For Mo4Se7S (Cm), which pressure brings the density to 6.582 g/cm³, within 0.020 g/cm³? We calculate it with r2SCAN+rVV10, using VASP. The settings we can actually compute are 0, 1, 2, 3 and 4 GPa, and no others.

The first calculation is at 1 GPa, and it gives 6.724 g/cm³. The current value is too high, and pressure raises the density. So the next run uses 0 GPa. The result is 6.573 g/cm³. That lands within the tolerance around the target 6.582 g/cm³, and we stop. Between the runs, a setting of about 0.06 GPa would hit 6.582 g/cm³ exactly.